## Selecting one of the crystals that contain sulfur by its effective hole mass

Our task is to find, among 14 crystals that contain sulfur, a crystal whose effective hole mass equals 0.427 mₑ within 0.010 mₑ. Calculations with revPBE+D3(BJ) in GPAW are carried out for one candidate at a time. The band gap of each candidate is known from earlier calculations and is listed in the following table.

| candidate | structure | band gap (eV) |
|---|---|---|
| MgHgS2 | P-4m2 | 1.362 |
| In2SeS | P-6m2 | 0.524 |
| Ga4SeS3 | P3m1 | 1.355 |
| Al2SeS | P-6m2 | 1.169 |
| KLuS2 | R-3m | 2.307 |
| CsLuS2 | R-3m | 2.098 |
| Al4Se3S | P3m1 | 1.132 |
| Zn4SeS3 | P-43m | 2.044 |
| Cd4SeS3 | P-43m | 1.102 |
| Be4SeS3 | P-43m | 2.596 |
| RbLuS2 | R-3m | 2.302 |
| Al4SeS3 | P3m1 | 1.170 |
| BeHgS2 | P-4m2 | 1.273 |
| In4SeS3 | P3m1 | 0.752 |

Among crystals that contain sulfur, a larger band gap has mostly gone together with a larger effective hole mass in earlier results. We use this tendency to choose among the candidates.

The first calculation, for MgHgS2, yields an effective hole mass of 0.410 mₑ. This is too low, so a crystal with a larger band gap is taken next: Zn4SeS3, with a band gap of 2.044 eV. It gives 0.348 mₑ. The result for Zn4SeS3 does not follow the expected tendency, moving away from the target. We conclude that the band gap is not all that counts and carry on. As the result is too low, we proceed to Be4SeS3, whose band gap of 2.596 eV is larger. The calculation gives 0.426 mₑ. This meets the requirement, and the search is complete after three runs.